**A crystal with a chosen elastic constant C12 among crystals of the CsCl type**

The task is to find which of 11 crystals of the CsCl type has an elastic constant C12 of 124.9 GPa, within 6.0 GPa. The elastic constant C12 is calculated for one candidate at a time, with PBE in VASP 6.6.1. For each candidate, the mean nearest-neighbour distance is known from previous calculations. The table collects these values.

\begin{tabular}{lr}
\hline
candidate & mean nearest-neighbour distance (Å) \\
\hline
TlI & 3.7114 \\
HfCo & 2.7380 \\
HfAu & 2.9420 \\
HfMn & 2.7412 \\
LiHg & 2.8876 \\
ZnPb & 3.1702 \\
MgAu & 2.8596 \\
NaBr & 3.2304 \\
RbCl & 3.4641 \\
ZnAu & 2.7605 \\
CoSi & 2.4113 \\
\hline
\end{tabular}

The candidates are crystals of the CsCl type. For such crystals of the CsCl type, earlier results link a larger mean nearest-neighbour distance with a lower elastic constant C12 in most cases. The choice relies on this link.

NaBr is calculated first. Its elastic constant C12 is 1.1 GPa.

The value falls short. A smaller mean nearest-neighbour distance should help. CoSi has 2.4113 Å and gives 209.1 GPa.

The last two results suggest, on a straight line, a mean nearest-neighbour distance of about 2.7429 Å. The nearest candidate still open is HfMn (2.7412 Å). Its result is 96.4 GPa.

The last two results define a straight line. It reaches the target at a mean nearest-neighbour distance of roughly 2.6578 Å. HfCo, at 2.7380 Å, is the nearest remaining crystal. It yields 104.3 GPa.

No crystal was found. By the guiding rule, the mean nearest-neighbour distance should lie between 2.4113 Å and 2.7380 Å. None of the remaining candidates has a mean nearest-neighbour distance in that window. The nearest value was 104.3 GPa, for HfCo. The target was 124.9 GPa.